# Which strain along [010] under uniaxial stress gives WMo2S6 (Cm) the wanted density

I looked for the strain along [010] under uniaxial stress that gives WMo2S6 (Cm) a density of 6.029 g/cm³, allowing 0.005 g/cm³ either way. The calculations use PBE+D3(BJ) in VASP. The available runs cover -1.5, -0.75, 0, +0.75 and +1.5 % and nothing in between.

The first run, at 0 %, gives 6.080 g/cm³.

At this point the value was too high, and it is known that stretching a crystal usually lowers its density. Following that, I tried +1.5 %, which gave 6.029 g/cm³.

This lies close enough to the target of 6.029 g/cm³, and I stopped after two runs.